**Screening crystals of space group P2_1/m by bulk modulus**

Question: which of the 12 crystals of space group P2_1/m reaches a bulk modulus of 173 GPa, within 9 GPa? It is answered by calculating one candidate at a time with PBE in the unnamed code. For each candidate, earlier calculations provide the mean nearest-neighbour distance:

```
candidate     mean nearest-neighbour distance (Å)
Ba2Cd2BiAsF2                                2.759
WMoO6                                       1.816
Sb2Te2S                                     2.773
Ge2SiN4                                     1.789
LiSbS2                                      2.525
Ti2NiIrSi2                                  2.433
ZrTa3C4                                     2.237
LiSbSe2                                     2.659
Ti2NiRuSi2                                  2.442
Ti2NiPdSi2                                  2.426
HfTi2N3                                     2.135
BeAl2O4                                     1.717
```

Since earlier results for crystals of space group P2_1/m mostly pair a larger mean nearest-neighbour distance with a lower bulk modulus, this trend directs the search.

The first candidate is LiSbSe2, with a bulk modulus of 24 GPa. That is too low, so a crystal with a smaller mean nearest-neighbour distance comes next: HfTi2N3, with a mean nearest-neighbour distance of 2.135 Å. It gives 259 GPa. The straight line through the last two points meets the target at a mean nearest-neighbour distance near 2.327 Å. The candidate closest to this is ZrTa3C4 (2.237 Å): 297 GPa. This is a step in the wrong direction: ZrTa3C4 does not follow the rule of thumb, showing that mean nearest-neighbour distance is not the only factor. The search continues. Since the value is too high, the search moves to a larger mean nearest-neighbour distance. The choice is LiSbS2 (2.525 Å), which gives 25 GPa. Next comes Ti2NiPdSi2, whose mean nearest-neighbour distance of 2.426 Å is nearest to 2.368 Å, where a straight line through the last two results reaches the target. It gives 169 GPa. Since this result meets the target within the tolerance, this crystal is the answer.